Among 9 crystals that contain carbon, a crystal with a minimum direct gap of 5.371 eV ± 0.200 eV is sought. Candidates are calculated one after another using Quantum ESPRESSO at the rSCAN level. Prior to these calculations, the structures had been relaxed using r2SCAN. Known values of the mean atomic mass for all candidates are given in the following table.

| candidate | mean atomic mass (u) |
|---|---|
| Y3CF5 (P-62m) | 42 |
| CaCN2 (P6_3/mmc) | 20 |
| CO2 (C222_1) | 15 |
| ZnCO3 (R-3c) | 25 |
| Be2C (antifluorite) | 10 |
| MgB2C2 (Pnnm) | 14 |
| ZnCS3 (R-3c) | 35 |
| Y3CCl5 (P-62m) | 51 |
| SiC (wurtzite) | 20 |

Among crystals that contain carbon, a higher mean atomic mass has mostly been found together with a smaller minimum direct gap in earlier results, and the search is guided accordingly.

Starting with Y3CCl5, a value of 1.324 eV was obtained.

To bring the value up, the next pick had a lower mean atomic mass. It was ZnCO3, whose mean atomic mass was 25 u, and the result was 5.360 eV.

With this result inside the tolerance, the search among the crystals was concluded after two runs.